We seek the pressure at which the change in volume per atom of Ga2TeSe (P-6m2) reaches −5.66 % within 0.30 %, using calculations with PET-OMat-S+D3(BJ) in UPET 0.3.1. Runs exist for 1, 2, 3 and 4 GPa and for no other setting.

The calculation at 3 GPa comes first and gives −7.68 %. This is too low, and one run does not show which way to go, so a second run is made at 4 GPa. It gives −9.46 %. A linear estimate from the last two runs puts the target at about 1.9 GPa. The nearest setting available is 2 GPa, which gives −5.64 %. This is within tolerance of the target, and the search ends.